I wanted one of 11 crystals of space group C2/m that contain nitrogen with a longitudinal speed of sound of 8.25 km/s, within 0.10 km/s. The candidates were calculated one by one with PET-MAD-S 1.6 in UPET 0.3.1.

These are the candidates, along with their mean atomic mass, which is already known:

| candidate | mean atomic mass (u) |
|---|---|
| Y2Sc3N5 | 38.27 |
| Hf3CN2 | 95.92 |
| HfGeN2 | 69.78 |
| Zr5C2N3 | 52.22 |
| Zr4Hf3N7 | 71.32 |
| Sc4GaInN6 | 37.37 |
| Zr4Nb3N7 | 52.98 |
| Sc4GaN5 | 31.96 |
| Ca3Zr2HfN6 | 47.10 |
| Sc4AlN5 | 27.68 |
| Sc4InN5 | 36.47 |

Among crystals of space group C2/m that contain nitrogen, the earlier data show mean atomic mass and longitudinal speed of sound mostly moving in opposite directions: a higher mean atomic mass usually means a lower longitudinal speed of sound. The choice of candidates follows that.

The first calculation is for Zr5C2N3. It gives 7.82 km/s.

That's too low, so next is a crystal with a lower mean atomic mass: Y2Sc3N5, at 38.27 u. It gives 8.33 km/s.

This crystal fits 8.25 km/s, which means the search is over after two runs.